## Identifying a crystal among crystals of space group P4/mmm with a required maximum atomic spin moment

Among 9 crystals of space group P4/mmm, a crystal with a maximum atomic spin moment of 2.3 μB, within 0.1 μB, is sought. The candidates are calculated individually with BLYP in Quantum ESPRESSO. The structures used here are those obtained from an earlier relaxation with PBEsol.

Values of the density of states near the Fermi level, known from earlier calculations, are listed for all candidates below.

```
candidate  DOS within 0.2 eV of the Fermi level (states/eV per atom)
MnPd6Pt                                                        1.444
YTiAl2O6                                                       0.189
MnGa2Ir                                                        0.388
FePt                                                           0.623
FePd                                                           0.643
MnNi6Pt                                                        1.475
Al2CoNi                                                        0.573
FeNi                                                           0.605
MnGa2Ru                                                        0.550
```

For crystals of space group P4/mmm, previous results indicate that the maximum atomic spin moment is mostly larger where the density of states near the Fermi level is higher. The choice of candidates is guided accordingly.

1. Calculation begins with MnNi6Pt, which gives 3.1 μB.
2. Being too high, the last result points to a lower density of states near the Fermi level. MnPd6Pt, with 1.444 states/eV per atom, is calculated next and gives 3.8 μB.
3. For MnPd6Pt, the result departs from the target despite the trend, which indicates that factors other than density of states near the Fermi level play a part. The search goes on. Being too high, the last result points to a lower density of states near the Fermi level. FePd, with 0.643 states/eV per atom, is calculated next and gives 2.9 μB.
4. The result is too high, so a crystal with a lower density of states near the Fermi level is taken next: MnGa2Ir, with a density of states near the Fermi level of 0.388 states/eV per atom. It gives 2.4 μB.

With this result inside the tolerance, the crystal is identified and the search stops.